We searched for the biaxial strain in the (111) plane at which Si (diamond) had a maximum zone-centre phonon frequency without LO shift of 522.3 cm⁻¹, allowing a deviation of 1.0 cm⁻¹. All runs used PBEsol in VASP 6.6.1. We could only run calculations at -1.5, 0, +1.5 and +3 %, so we limited the search to these settings.

The first run, at 0 %, gave 508.3 cm⁻¹. Too low. One run did not tell us the direction, so we made a second one at +1.5 % and got 502.2 cm⁻¹. We had stepped the wrong way. A run on the other side, at -1.5 %, gave 521.8 cm⁻¹. This met the target of 522.3 cm⁻¹ within the tolerance, so we stopped.